## Picking a crystal by its effective electron mass from among crystals that contain phosphorus

The task: find among 13 crystals that contain phosphorus one whose effective electron mass is 0.18 mₑ, within 0.04 mₑ. I worked through the candidates one at a time with PBE in VASP 6.6.1.

Earlier calculations already give the band gap of each candidate, and I have collected them in the table below.

| candidate | structure | band gap (eV) |
|---|---|---|
| Y3BePS4 | P-43m | 1.730 |
| AlGa2In3P6 | P3m1 | 0.469 |
| KLi2PS4 | I-42m | 2.463 |
| YAl3P2N2 | Cm | 0.764 |
| Al4Sb3P | Pmm2 | 0.617 |
| BPS4 | I-4 | 2.401 |
| Ga3As2P | P3m1 | 0.506 |
| Al2GaIn3As4P2 | C2 | 0.538 |
| Al2In4As3P3 | P3m1 | 0.407 |
| Ag10P2S8I3Cl | Cm | 1.206 |
| Ga5AsP4 | I-4 | 1.290 |
| In6AsP5 | R3 | 0.321 |
| GaB3P4 | P-43m | 0.402 |

To pick the next candidate, I leaned on a pattern seen in earlier results for crystals that contain phosphorus: where the band gap is larger, the effective electron mass is mostly larger as well.

1. I started with Al2In4As3P3, which gives 0.05 mₑ.
2. Since the value is too low, I chose Al2GaIn3As4P2, with a band gap of 0.538 eV, which is larger. The result is 0.05 mₑ.
3. The value is too low, so the next candidate has a larger band gap: Al4Sb3P, at 0.617 eV, giving 0.17 mₑ.

That meets the target of 0.18 mₑ, so this crystal is the one.